Which biaxial strain in the (110) plane brings the effective hole mass of CuAg3I4 (P-43m) to 0.555 mₑ, within 0.005 mₑ, was established by successive PBE calculations with VASP. Only the settings 0, +0.8, +1.6 and +2.4 % can be examined, as the runs are restricted to these values.

Starting at 0 %, the calculation gives 0.476 mₑ. With the first run placed at one end of the range of settings and its result too low, the remaining candidates all lay on one side, and the following run, at +0.8 %, gave 0.484 mₑ. The previous step fell short of the target, so the setting was taken further, to +1.6 %, where the value is 0.554 mₑ. This lies within the tolerance, and the search ended there.

A summary of every run described above, listed in chronological order, is provided in the table below.

| strain (%) | hole mass (mₑ) |
|---|---|
| 0 | 0.476 |
| 0.8 | 0.484 |
| 1.6 | 0.554 |